The question is at which biaxial strain in the (010) plane the band gap of TaNbO5 (Pmc2_1) reaches 3.156 eV, within 0.020 eV. Calculations with LAK in VASP answer it. The crystal structures had been relaxed beforehand with a different method, r2SCAN. We can run calculations at the following settings only: -1.5, 0, +1.5 and +3 %.

A first calculation at 0 % yields 3.293 eV. The result is above the target. A single run gives no direction. So a second run follows at -1.5 %, and it gives 3.409 eV. A straight line through the two latest runs suggests about +1.8 %. The run is made at +1.5 %, the closest available setting. It gives 3.203 eV. The last step went the right way but not far enough. The next run is at +3 %, further on. It gives 3.126 eV. The search ends without a match. The target 3.156 eV falls between the results of the neighbouring settings +1.5 % and +3 %. Neither lies within the tolerance. The best of the two is +3 %, at 3.126 eV. Interpolating linearly, the target would be reached near +2.4 %.

All runs from this section appear in the table below. They are given in the order in which they were made.

```
strain (%)  band gap (eV)
0                   3.293
-1.5                3.409
1.5                 3.203
3                   3.126
```